### Target band gap: a search across crystals that contain silicon

The aim of this search is a band gap of 1.065 eV within 0.200 eV among 9 crystals that contain silicon. The band gap of each candidate was calculated individually with G0W0@PBEsol in VASP. The crystal structures had been relaxed with LDA before these calculations.

The mean atomic mass of each candidate is already known and is listed in the following table.

| candidate | mean atomic mass (u) |
|---|---|
| SiGe (R-3m) | 50.4 |
| In2Si2O7 (C2/m) | 36.2 |
| SiGe (zinc blende) | 50.4 |
| SnSiO3 (Amm2) | 39.0 |
| MgZnSi2O6 (R3) | 24.2 |
| In2SiGeO7 (Cm) | 40.2 |
| Si2Ge3Sn (Imm2) | 65.5 |
| ZrSiO4 (Pmmn) | 30.6 |
| SiC (P6_3mc) | 20.0 |

Among crystals that contain silicon, a higher mean atomic mass has mostly gone with a smaller band gap in earlier results, and I chose candidates accordingly.

The band gap of In2SiGeO7, the first candidate, is 4.648 eV. Because this is too high, I picked Si2Ge3Sn next, with a higher mean atomic mass (65.5 u). The calculation yields 0.681 eV. Since the result falls short of the target, the next candidate has a lower mean atomic mass. I took SiGe (R-3m) (50.4 u) and obtained 0.930 eV. The search therefore ends here, with this crystal as the one sought.